We search for the biaxial strain in the (11-20) plane that brings the maximum zone-centre phonon frequency without LO shift of Al4C3 (R-3m) to 799.08 cm⁻¹ within 6.00 cm⁻¹, using PBE in VASP 6.6.1. We can run calculations only at 0, +1.2, +2.4 and +3.6 %.

A first calculation at 0 % returns 844.71 cm⁻¹. The search opens at the extreme end of the range, and the result there is too high. That leaves settings on one side only. We run +2.4 % next and obtain 785.50 cm⁻¹.

With the target bracketed by 0 % and +2.4 %, the next setting is +1.2 %. It returns 814.86 cm⁻¹. The search ends without a match. Settings +1.2 % and +2.4 % are neighbours and bracket the target of 799.08 cm⁻¹, yet both results fall outside the tolerance. Setting +2.4 % comes closest with 785.50 cm⁻¹. Linear interpolation between the two places the target at about +1.8 %.